**Minimum direct gap across crystals of space group R-3m: finding a match to the target**

Here 11 crystals of space group R-3m are screened for a minimum direct gap of 4.19 eV, with a tolerance of 0.20 eV, by calculating one candidate after the other with HSE06@PBE in GPAW. The geometries used here come from an earlier relaxation with PBE. For all candidates the mean atomic mass is known in advance, as shown in the following table.

| candidate | mean atomic mass (u) |
|---|---|
| Cs4ZrSnI12 | 126 |
| NaBiTe2 | 122 |
| SrCaO2 | 40 |
| KBiTe2 | 126 |
| Hf5GeN8 | 77 |
| CaCdI2F2 | 74 |
| LiBiTe2 | 118 |
| CsPt2Se3 | 127 |
| NaLiCl2 | 25 |
| BaCdCl2F2 | 60 |
| KYF4 | 34 |

The choice of candidates is guided by earlier results for crystals of space group R-3m, in which a higher mean atomic mass has mostly gone together with a smaller minimum direct gap. Cs4ZrSnI12 was calculated first and gives a minimum direct gap of 1.36 eV. The result is too low, so a crystal whose mean atomic mass is lower comes next. That is Hf5GeN8 (77 u), which gives 1.80 eV. As the result lies below the target, the search continues with SrCaO2, where the mean atomic mass is lower at 40 u, and obtains 5.46 eV. From a straight line through the last two points, the target should lie at a mean atomic mass of around 53 u. BaCdCl2F2, at 60 u, is the closest of those left and gives 5.08 eV. As the result lies above the target, the search continues with CaCdI2F2, where the mean atomic mass is higher at 74 u, and obtains 4.31 eV. Since this meets the target value 4.19 eV, the search is finished.